**Finding the strain along [010] under uniaxial stress that gives ZrV3O8 (C2/m) a chosen volume per atom**

For ZrV3O8 (C2/m), which strain along [010] under uniaxial stress gives a volume per atom of 10.87 Å³, within 0.01 Å³? We answer this with calculations in UPET 0.3.1, using PET-OMat-S. A run may be requested at -3, -2, -1 and 0 %, but not at any other setting.

Starting at 0 %, we obtain 10.98 Å³.

So far the result is too high. Given that stretching a crystal usually gives it more volume, the setting on the side indicated is -1 %, and it yields 10.94 Å³.

A linear estimate from the last two runs puts the target at roughly -2.7 %. We therefore run at -3 %, the closest available setting, and obtain 10.87 Å³.

The value lies inside the tolerance, so the search finishes with three runs.